The aim is to find, among 12 crystals of three elements, one with an entropy at 298 K of 15.9 J/(K·mol of atoms), within 1.0 J/(K·mol of atoms). We calculate the entropy at 298 K for one candidate at a time with PET-OMAD-S in UPET.

The volume per atom of every candidate is already known from earlier calculations:

\begin{tabular}{lr}
\hline
candidate & volume per atom (Å³) \\
\hline
MgNi2Sn (Heusler) & 14.1 \\
Ti2NbB6 (R-3m) & 8.6 \\
Zn4SO3 (P-43m) & 13.4 \\
NaAg3Cl4 (Pm-3m) & 20.5 \\
Ga3AsN2 (I-4m2) & 14.5 \\
Ga2AsN (P-4m2) & 16.4 \\
GaBSb2 (P-4m2) & 22.7 \\
LiAlGe (half-Heusler) & 17.6 \\
PdSbS (P2\_13) & 19.5 \\
ZnIn2Te4 (I-4) & 32.6 \\
HfTa3B8 (P6/mmm) & 9.2 \\
Zn2AgAu (Heusler) & 15.2 \\
\hline
\end{tabular}

Since earlier results for crystals of three elements show a larger volume per atom mostly going with a higher entropy at 298 K, the search follows that pattern when choosing candidates. A first calculation for Zn4SO3 gives an entropy at 298 K of 24.8 J/(K·mol of atoms). That is too high, so next comes a crystal with a smaller volume per atom: Ti2NbB6, at 8.6 Å³. It gives 10.5 J/(K·mol of atoms). A linear estimate from the last two results points to a volume per atom of about 10.4 Å³. The closest remaining candidate is HfTa3B8, at 9.2 Å³, and it gives 15.7 J/(K·mol of atoms). That fits, so the search stops with this crystal.